Lattice parameter a of Co2CuPtO4 (P2/c) as a function of pressure

Calculations with PBEsol in VASP are used to find the pressure at which Co2CuPtO4 (P2/c) attains a lattice parameter a of 6.033 Å, to within 0.001 Å. Calculations are available only at the settings 0, 2, 4 and 6 GPa.

At 0 GPa, the initial run gives 6.049 Å. Physical reasoning fixes the next step. The present value is too high, and pressure usually shortens the lattice parameters, so the search continues with 2 GPa, giving 6.040 Å.

The last two runs, joined by a straight line, point to roughly 3.6 GPa. At 4 GPa, the closest setting that can be used, the result is 6.033 Å. This is within the tolerance, and the search ends after three runs.